The search determines the pressure at which the band gap of KF (rock salt) reaches 5.80 eV to within 0.07 eV, using PBE calculations in the unnamed code. Values exist only at -2, -1, 0, 0.3, 0.7, 1.5, 3, 5, 7.5 and 10 GPa, with no intermediate settings.

The search starts at 0 GPa, with 5.96 eV. The result exceeds the target, and a single run fixes no direction, so a trial at 0.7 GPa is made, giving 6.08 eV. A straight line through the last two runs reaches the target at about -0.93 GPa, and the nearest available setting, -1 GPa, gives 5.78 eV. As this lies within the tolerance, no further runs are needed. The search took three runs.

The following table lists all runs in chronological order.

```
pressure (GPa)  band gap (eV)
0                        5.96
0.7                      6.08
-1                       5.78
```